## Screening crystals with the antifluorite structure for formation energy

The aim is a crystal among 8 crystals with the antifluorite structure whose formation energy is -0.16 eV/atom, within 0.01 eV/atom. The formation energy is obtained with vdW-DF-cx in SIESTA for one candidate after another. For each candidate, the mean atomic mass is known in advance:

| candidate | mean atomic mass (u) |
|---|---|
| Mg2Si | 26 |
| Rh2Sb | 109 |
| In2Si | 86 |
| In2Pb | 146 |
| Li2O | 10 |
| In2Ge | 101 |
| In2Bi | 146 |
| In2Sn | 116 |

For crystals with the antifluorite structure, earlier results link the mean atomic mass to the formation energy: where the mean atomic mass is higher, the formation energy is mostly higher. The choice of candidates follows this.

For In2Si, the first candidate, the formation energy comes out as 0.24 eV/atom. Too high, so the search moves to a lower mean atomic mass. Mg2Si, with 26 u, gives -0.16 eV/atom. The crystal matches the target of -0.16 eV/atom. The search ends after two runs.